# Finding the shear strain between [001] and [110] at which ZnS (zinc blende) reaches the wanted minimum direct gap

The task was to find, by calculation with HSE06@PBE in GPAW, the shear strain between [001] and [110] at which ZnS (zinc blende) has a minimum direct gap of 3.276 eV within 0.006 eV. Before these calculations, the structures had been relaxed with PBEsol. I should say that runs are possible at 0, +1.2, +2.4 and +3.6 % and at nothing in between.

The first run, at 0 %, gave 3.407 eV. The first run was at one end of the available settings, and its result came out too high. That leaves only the settings on one side, so the next run used +1.2 %, which gives 3.369 eV. A straight line through the last two runs reaches the target at about +4.1 %. The nearest setting available is +3.6 %, which gave 3.280 eV. With 3.280 eV at +3.6 %, the target is met. In all, this took three runs.